The aim here is a lattice parameter a of 3.782 Å for Mg2ScPO2 (I4/mmm), accurate to 0.005 Å, and the setting to vary is the pressure. All runs use r2SCAN in VASP. It is worth stating the constraint explicitly: the only settings available for runs are 0, 4, 8 and 16 GPa.

The first calculation is done at 0 GPa. It gives 3.839 Å. The value so far is too high. Since pressure usually shortens the lattice parameters, the next setting should lie on the side this indicates, and so we take 8 GPa, which gives 3.779 Å. That settles it. At 8 GPa, the result of 3.779 Å lies within the tolerance, after two runs. Interpolated between the runs, the exact value of 3.782 Å would lie near 7.60 GPa.